The question here is at which strain along [0001] under uniaxial stress the band gap of GaInCu2O4 (P-3m1) reaches 0.37 eV, within 0.01 eV. We answer it with PBEsol calculations in VASP. Runs can only be done at the following settings: -2, -1, 0, +1 and +2 %.

Starting at -2 %, we get 0.57 eV. The first run already used the setting at one end of the range, and the result came out too high. That leaves only the settings on one side, so the next run uses -1 %, which gives 0.52 eV.

A straight line through the last two runs reaches the target at about +2.0 %. The nearest available setting is +2 %, which gives 0.35 eV. Since the target falls between -1 % and +2 %, the next run is at +1 %, in between. The result is 0.40 eV. No setting hits the target here. +1 % and +2 % sit next to each other and their results bracket 0.37 eV, yet both miss the tolerance. The nearest one is +2 %, at 0.35 eV, and interpolating linearly between them puts the target at roughly +1.6 %.